**Which of the crystals that contain zirconium has the wanted mean nearest-neighbour distance**

To find which of 11 crystals that contain zirconium had a mean nearest-neighbour distance of 2.788 Å (tolerance 0.030 Å), I calculated the mean nearest-neighbour distance candidate by candidate using GPAW 26.7.0 with WC.

For every candidate the mean atomic mass was already available, as listed below.

```
candidate     structure  mean atomic mass (u)
ZrS2           fluorite                    52
ZrMoC2           P4/mmm                    53
CaZrS3              R32                    45
ZrInN2           P4/mmm                    59
ZrSiC2              R3m                    36
Zr2NiAg          P4/mmm                    87
Sr2ZrTiO6         Fm-3m                    41
ZrCoBi     half-Heusler                   120
Zr3Sn             Pm-3n                    98
Zr2TiTaN2          Amm2                    73
ZrMoSi3Ge          Amm2                    57
```

Earlier results for crystals that contain zirconium showed that those with a higher mean atomic mass mostly had a larger mean nearest-neighbour distance, so I used that to guide the choice.

First I calculated CaZrS3. Its mean nearest-neighbour distance was 2.589 Å.

The result was below the target, so the next candidate needed a higher mean atomic mass. I chose ZrInN2 (59 u), which gave 2.298 Å.

The step to ZrInN2 led away from the target, against expectation, so the mean atomic mass did not tell the whole story. The search continued. Since the value was too low, I went for Zr3Sn, with a higher mean atomic mass of 98 u. It came out at 2.867 Å.

From a linear estimate based on the last two results, the target corresponded to a mean atomic mass of roughly 93 u. The closest remaining candidate was Zr2NiAg, at 87 u, which gave 2.796 Å.

That matched the target of 2.788 Å within the tolerance, which made this crystal the answer.